### Selecting among crystals that contain cadmium by minimum direct gap

For 14 crystals that contain cadmium, the minimum direct gap is calculated with r2SCAN+D3(BJ) in VASP, candidate by candidate, until one reaches 5.856 eV within 0.200 eV. Earlier calculations provide the formation energy for the candidates as follows.

| candidate | structure | formation energy (eV/atom) |
|---|---|---|
| ZnCd5Se3S3 | P3m1 | -0.76 |
| Li2MgCdF6 | P4/mmm | -2.81 |
| CdMoTeO6 | P-42_1m | -1.71 |
| ZnCdBr2Cl2 | Cm | -1.27 |
| Cd2SeO | P-4m2 | -0.91 |
| CdSe | NiAs type | -0.62 |
| Mg3CdSe2S2 | Cmm2 | -1.37 |
| CdSe | P6_3/mmc | -0.63 |
| MgCdS2 | P3m1 | -1.26 |
| MgZn2CdO4 | Amm2 | -1.81 |
| CdHgS2 | P3m1 | -0.52 |
| Cd2SO4 | P2/c | -1.34 |
| Rb2CdCl2F2 | P4/mmm | -2.36 |
| MgCdS2 | R-3m | -1.25 |

In crystals that contain cadmium, the minimum direct gap is mostly smaller when the formation energy is higher, as earlier results show. The search uses this trend to pick candidates.

1. The first candidate is ZnCdBr2Cl2, with a minimum direct gap of 3.977 eV.
2. To raise the result, the search moves to a lower formation energy, choosing MgZn2CdO4 (-1.81 eV/atom). Its result is 1.161 eV.
3. Against expectation, MgZn2CdO4 moves the result away from the target. Since formation energy does not account for everything, the search proceeds. Since the value is below the target, a crystal with a lower formation energy is chosen next. This is Li2MgCdF6, at -2.81 eV/atom, and it gives 5.814 eV.

This crystal is the one that was looked for, and the search ends after three runs.